Task: find the pressure at which Nb6PbS16 (Amm2) has a lattice parameter c of 17.2306 Å, give or take 0.0300 Å. Each run uses HSE06 in the unnamed plane-wave code. Calculations can be run at 0, 1, 2 and 4 GPa, and at no other setting.

Run one, at 0 GPa, returns 17.4247 Å. The current value is too high. It is known that pressure usually shortens the lattice parameters. This points towards 1 GPa, which gives 17.2453 Å. This meets the target of 17.2306 Å. We stop here.